# Dependence of the in-plane stress of Sc2ZrAs2S2 (Pmmm) on biaxial strain in the (010) plane

Calculations with LDA, carried out in SIESTA, are used to find the biaxial strain in the (010) plane that brings the in-plane stress of Sc2ZrAs2S2 (Pmmm) to 3.393 GPa, within 0.800 GPa. Runs exist for -3, -1.5, +1.5 and +3 % only.

A first calculation at -1.5 % returns -4.464 GPa.

At this point the value is too low. From physics, more stretching needs more tensile stress, so +1.5 % comes next, with a result of 3.753 GPa.

With that, the result lies within the tolerance, and the search stops after two runs.

An exact value of 3.393 GPa corresponds, by interpolation, to about +1.37 %.